This entry records a search among 11 crystals of space group Pm-3m for one with a longitudinal speed of sound of 3.45 km/s, within 0.10 km/s. Candidates are calculated one after another with PET-OMat-S, using UPET.

Known values of mean atomic mass for the candidates are as follows.

| candidate | mean atomic mass (u) |
|---|---|
| Ti3NiSi8 | 35.6 |
| MgZn3O4 | 35.6 |
| Zr3HfC4 | 62.5 |
| Li8Te3S | 39.2 |
| Fe3SnC | 59.7 |
| Se | 79.0 |
| GaFe3C | 49.9 |
| MgPb3Se4 | 120.2 |
| CdPb3Se4 | 131.2 |
| Ca3GeN | 41.4 |
| ScHfCo2 | 85.3 |

For crystals of space group Pm-3m, previous results suggest that the longitudinal speed of sound is mostly lower when the mean atomic mass is higher, and the candidates are chosen with this in mind.

ScHfCo2 is tried first and gives 4.75 km/s.

This is too high, so a crystal with a higher mean atomic mass is tried next: MgPb3Se4, whose mean atomic mass is 120.2 u. It gives 3.43 km/s.

That matches the target of 3.45 km/s, and the search stops after two runs.